### Matching a target minimum direct gap among crystals of space group Pm that contain nitrogen

The question was which of 11 crystals of space group Pm that contain nitrogen had a minimum direct gap of 1.927 eV, within 0.100 eV. The minimum direct gap was calculated for one candidate at a time with PBE in ABINIT 10.8.3. The geometries used here came from an earlier relaxation with PBEsol.

Below, the already known mean atomic mass is listed for every candidate.

```
candidate  mean atomic mass (u)
Ga3AlN4                      37
ScAlIn2N4                    45
Si3Pb3N8                     58
ScAl2InN4                    34
Y2GaAsN4                     47
Al5GaN6                      24
Si3Ge3N8                     30
Hf3Si3N8                     52
Y3GaN4                       49
GaAl3N4                      26
Sc3GaN4                      33
```

The choice of candidates followed earlier results for crystals of space group Pm that contain nitrogen, in which a higher mean atomic mass mostly came with a smaller minimum direct gap.

For the first candidate, Y2GaAsN4, the result was 0.882 eV.

Too low. The search moved to a lower mean atomic mass and chose Ga3AlN4, at 37 u, which gave 2.418 eV.

The result was too high, so a crystal with a higher mean atomic mass was taken next: ScAlIn2N4, whose mean atomic mass is 45 u. It gave 1.058 eV.

After three runs, the search ended without a match. The results so far and the rule that guided the search placed the mean atomic mass of the wanted crystal between 37 u and 45 u, but none of the untried candidates fell in that range. The closest result was that of Ga3AlN4, at 2.418 eV.